Tuning the volume per atom of FeNiO2 (P4/mmm) through the biaxial strain in the (001) plane

The question was which biaxial strain in the (001) plane brings the volume per atom of FeNiO2 (P4/mmm) to 10.25 Å³, give or take 0.01 Å³. I answered it with MACE-MPA-0 runs in MACE. The calculations can only be done at -2.25, -1.5, -0.75 and 0 %, so those are the values to pick from.

I started at -1.5 %. That gave 10.11 Å³. The value is too low. From physics, stretching a crystal usually gives it more volume. So the next run uses -0.75 %. The result is 10.18 Å³. Drawing a straight line through the last two points gives about 0.00 %. The closest I could run was 0 %, which gave 10.25 Å³. This lies within the tolerance of the target. The search took three runs.